This search targets a formation energy of −0.657 eV/atom (within 0.005 eV/atom) for Ga2TeSe2 (I4_1md) by varying the share of Se replaced by S. All runs use PET-MAD-S 1.6 in UPET. I could only run calculations at 0, 25, 50, 75 and 100 %, so the answer is restricted to these settings.

My first run, at 100 %, gives −0.729 eV/atom. I began at an extreme of the setting range and obtained a value below the target. That left settings on one side only, and I continued with 75 %, which yielded −0.703 eV/atom. Following a straight line through the last two runs, the target should lie near 31 %. The nearest available setting, 25 %, gives −0.654 eV/atom. This is close enough to −0.657 eV/atom to meet the tolerance, and I stopped there.